# Finding the biaxial strain in its plane at which Ge4Te3S (single layer) has the required ionisation energy

At which biaxial strain in its plane does the ionisation energy of Ge4Te3S (single layer) reach 4.496 eV, within 0.020 eV? This is answered with PBE calculations in VASP. The accessible settings are limited to 0, +0.8, +1.6 and +2.4 %, and no intermediate values can be run.

The first run, at 0 %, gives 4.356 eV. Because the opening run used the extreme setting and fell short of the target, the remaining options all lie on one side of it. Next in line is +0.8 %, with a result of 4.454 eV. The last step went the right way but not far enough, so the next run is at +1.6 %, further on. It gives 4.554 eV. Results for the neighbouring settings +0.8 % and +1.6 % lie on either side of the target of 4.496 eV, and both miss the tolerance. Closest is +0.8 %, which gives 4.454 eV. A linear estimate between the two puts the target at about +1.14 %.